### Dependence of the uniaxial stress of Pb3SeS2 (Immm) on the strain along [100] under uniaxial stress

The question here is which strain along [100] under uniaxial stress gives Pb3SeS2 (Immm) a uniaxial stress of 1.0 GPa, within 0.1 GPa. It is answered by a series of PBEsol calculations in the unnamed plane-wave code. Calculations are available only at the settings -1.5, -0.75, +0.75 and +1.5 %.

The initial run is made at -0.75 % and gives -0.5 GPa. At this stage the value was too low. It is known that more stretching needs more tensile stress. The search therefore turned to +1.5 %, and the result was 0.9 GPa. This meets the target of 1.0 GPa within the tolerance, and the search concludes after two runs.